At what pressure does the change in volume per atom of SrEuTi2O6 (Fm-3m) reach -3.24 %, within 0.20 %? Calculations with PET-OMat-S in UPET are used to answer this. The available settings are limited to 3, 6, 9 and 12 GPa.

The search begins at 3 GPa, with a result of -1.68 %. Settings on only one side remain after the first run, at an extreme setting, returned a value that is too high. Running 9 GPa next gives -4.66 %. Drawing a straight line through the last two results gives about 6.1 GPa for the target. We use 6 GPa, the nearest available setting, and obtain -3.23 %. The result lies within the tolerance, so the search stops here.